To find out which biaxial strain in the (001) plane gives CsLiSnN2 (P-4m2) a minimum direct gap of 0.827 eV, within 0.005 eV, we carry out a series of PBEsol calculations in ABINIT 10.8.3. Calculations are available only at the following settings: -0.5, 0, +0.5 and +1 %.

We begin at 0 % and obtain 0.793 eV. Since the result is too low and one point says nothing about the trend, we add a run at -0.5 %. It gives 0.829 eV. This is close enough to 0.827 eV to end the search, which took two runs in total.